# Effective electron mass across crystals of space group I-4m2: a targeted search

With r2SCAN in GPAW, 13 crystals of space group I-4m2 are calculated one at a time until an effective electron mass within 0.070 mₑ of 0.352 mₑ is found. The band gap of each candidate is known from earlier calculations and is listed below.

```
candidate,band gap (eV)
AlIn2SbAs2,0.48
Sc2H2C,1.04
ZrBN2Cl,2.98
KScF4,6.48
AlIn2As2P,1.11
ScTaO4,3.23
AlGa2SbP2,0.92
KAlF4,7.54
NaAgPdH4,0.39
KInF4,4.87
NbSi2BiO8,1.14
KGaF4,6.16
Ga2CuAsS2,0.37
```

The choice is guided by earlier results for crystals of space group I-4m2: in most of them, a larger band gap is accompanied by a larger effective electron mass.

Candidate 1: NbSi2BiO8. Result: 1.574 mₑ. The result exceeds the target. The next candidate therefore has a smaller band gap: NaAgPdH4 (0.39 eV), which gives 0.316 mₑ. That identifies the crystal in question, and the search stops here.